The task is to tune the strain along [100] under uniaxial stress for Cu4O3 (I4_1/amd) until its density is 6.028 g/cm³, give or take 0.005 g/cm³. Each run is an r2SCAN calculation in the unnamed plane-wave code. Only -1.5, -0.75, 0, +0.75 and +1.5 % can be used as settings.

The search begins at 0 %, where the value is 6.053 g/cm³. The value so far is too high. Since stretching a crystal usually lowers its density, the next setting is +1.5 %. It gives 6.008 g/cm³. A straight line through the last two runs reaches the target at about +0.83 %. The nearest available setting is +0.75 %. It gives 6.030 g/cm³. This meets the target of 6.028 g/cm³. The search took three runs.